The task was to find which of 9 crystals that contain selenium has a minimum direct gap of 0.62 eV, within 0.05 eV. The minimum direct gap was calculated for one candidate at a time with TPSS in VASP. The crystal structures had been relaxed with PBEsol beforehand.

The mean atomic mass of each candidate was already known and is listed below.

```
candidate	mean atomic mass (u)
Cd5Te4Se (R3m)	115.1
HgPbSeS (P3m1)	129.7
Mg5Te4Se (R3m)	71.1
ZnPbSeS (P3m1)	95.9
Zn3CdSe4 (Amm2)	78.1
Zn2SeS (Cm)	60.4
Zn2SeS (P3m1)	60.4
Ge4SnTe4Se (R3m)	99.9
CdPbSe2 (R-3m)	119.4
```

Previous results for crystals that contain selenium had shown that a higher mean atomic mass was mostly accompanied by a smaller minimum direct gap, and the next pick was based on this. The search started with ZnPbSeS, which gave 1.57 eV. Since the value exceeded the target, HgPbSeS was chosen for its higher mean atomic mass of 129.7 u. The result was 0.63 eV. The requirement was met, and no further crystals were examined.